The question was at which biaxial strain in the (001) plane the density of Ti2PtMoSi4 (Pm) would reach 7.044 g/cm³, within 0.005 g/cm³, and we answered it with r2SCAN calculations in VASP. Only the settings 0, +1, +2 and +3 % are admissible for the calculations.

We started at 0 % and got 7.099 g/cm³. At this point the value was too high. We knew that stretching a crystal usually lowers its density, so we moved to +1 %, which gave 7.061 g/cm³. The direction was right, but we had not gone far enough. We continued to +2 %, which came out at 7.045 g/cm³. That landed within the tolerance, which ended the search.